A crystal with a chosen shear modulus among crystals that contain aluminium

Which of these 10 crystals that contain aluminium comes to a shear modulus of 90.0 GPa, within 3.0 GPa? Each is calculated in turn with PET-OMat-S using UPET 0.3.1.

Known from earlier work, the mean nearest-neighbour distance of each candidate is shown below.

```
candidate,mean nearest-neighbour distance (Å)
Y2AlN3 (Immm),2.241
Cr4AlS8 (F-43m),2.232
AlInCo6N2 (P4/mmm),2.043
TiTaAl2 (P4/mmm),2.834
AlGa3In4As8 (I-4m2),2.551
Al3RhIr2 (P4/mmm),2.601
BaMg2Al2 (Cm),2.937
TiNbAl2Co4 (Pmm2),2.504
AlIn6Sb3As4 (R3m),2.698
Sr2Al5Ga3 (P2),2.778
```

The choice of candidate follows a pattern seen earlier for crystals that contain aluminium. Where the mean nearest-neighbour distance is larger, the shear modulus is mostly lower.

The first candidate is TiNbAl2Co4, with a shear modulus of 66.9 GPa.

The last value is too low. A smaller mean nearest-neighbour distance points to Y2AlN3, at 2.241 Å, which gives 89.7 GPa.

Its value matches the target of 90.0 GPa within the tolerance, so this is the crystal the search looked for.